For ReWMoS6 (single layer), the strain along the line at right angles to a shortest lattice vector under uniaxial stress is sought at which the work function amounts to 4.13 eV, with a tolerance of 0.01 eV. Calculations with PBEsol in VASP 6.6.1 serve to find it. The settings open to calculation are restricted to -2.4, -1.2, 0, +1.2 and +2.4 %.

The starting point is +2.4 %, for which 4.32 eV is found.

The first run was made at the outermost setting available, and the value it gave lies above the target. Only settings on one side therefore remain, and the next run is made at 0 %, which gives 4.19 eV.

A straight line through the last two runs reaches the target at about -1.1 %. The nearest available setting is -1.2 %, which gives 4.13 eV.

This value lies within the tolerance of the target, so the search is concluded after three runs.